The task is to find the biaxial strain in the (001) plane at which TiPt3 (Cu3Au type) has a strain normal to the plane of -1.234 %, within 0.200 %. The runs use MACE-MPA-0 in MACE 0.3.16. The set of possible settings is fixed. It consists of -2.4, -1.2, +1.2 and +2.4 %.

A first calculation at -1.2 % yields 1.234 %. Because a crystal that is stretched in a plane usually gets thinner across it and the current value is too high, the next setting to try is +2.4 %. This yields -2.459 %.

The last two runs define a straight line. It hits the target near +1.2 %. The run at +1.2 %, the nearest setting, gives -1.228 %. That meets the tolerance, and the search stops after three runs.

All runs are collected below. They appear in the order in which they were made.

| strain (%) | normal strain (%) |
|---|---|
| -1.2 | 1.234 |
| 2.4 | -2.459 |
| 1.2 | -1.228 |